## The biaxial strain in the (001) plane needed for a given minimum direct gap of InP (zinc blende)

The question here is at which biaxial strain in the (001) plane the minimum direct gap of InP (zinc blende) reaches 0.566 eV, within 0.010 eV. Calculations with PBE in Elk 10.4.9 answer it. For the crystal structures, a relaxation with another method, PBEsol, was done first. One thing to be aware of is that the setting cannot be varied freely. Runs are possible at -2, -1, 0, +1 and +2 % and at no other values.

A first run at −1 % gives 0.697 eV. That lies above the target, and from one run there is no way to know the right direction. So I checked +1 %, and it gives 0.572 eV. That is within the tolerance, so the search stops here.